The goal is the biaxial strain in the (0001) plane that brings the band gap of MoS2 (P6_3/mmc) to 1.24 eV, within 0.01 eV. We calculate with HSE06 in PySCF. The crystal structures come from an earlier relaxation with PBE+D3(BJ). Runs exist only at the following settings: 0, +0.75, +1.5 and +2.25 %.

The first run, at 0 %, gives 1.33 eV. A value that is too high at the outermost setting leaves only one direction open. The search therefore tries +1.5 % next and obtains 1.24 eV. This lies within the tolerance, so the search stops.